Search among crystals of space group P4/mmm that contain oxygen for a target mean nearest-neighbour distance

For 12 crystals of space group P4/mmm that contain oxygen, the question is which one has a mean nearest-neighbour distance of 2.2107 Å within 0.0100 Å. Runs use SevenNet-l3i5 with SevenNet, one crystal at a time.

Each candidate with its known mean atomic mass:

```
candidate   mean atomic mass (u)
Sr2HfTiO6                     50
ScAlIn2O6                     40
Ba2ZrNbO6                     55
ZrTiO4                        34
Ca2ZrSnO6                     39
ZrNbPb2O6                     69
YScAl2O6                      28
YTiAl2O6                      29
Mg3HfSn2O9                    42
LaSc2BiO6                     53
FeNiO2                        37
KLaZr2O6                      46
```

The candidates are crystals of space group P4/mmm that contain oxygen. Earlier results for crystals of space group P4/mmm that contain oxygen indicate that a higher mean atomic mass mostly comes with a larger mean nearest-neighbour distance, and this guides which candidate is tried. The search begins with Ba2ZrNbO6, whose mean nearest-neighbour distance comes out at 2.2557 Å. The next candidate, Sr2HfTiO6, has a lower mean atomic mass of 50 u and gives 2.1633 Å. A straight line through the last two results puts the target at a mean atomic mass of about 53 u. LaSc2BiO6 comes nearest among those left (53 u) and gives 2.2055 Å. This crystal is the one that was looked for. No further candidates are checked.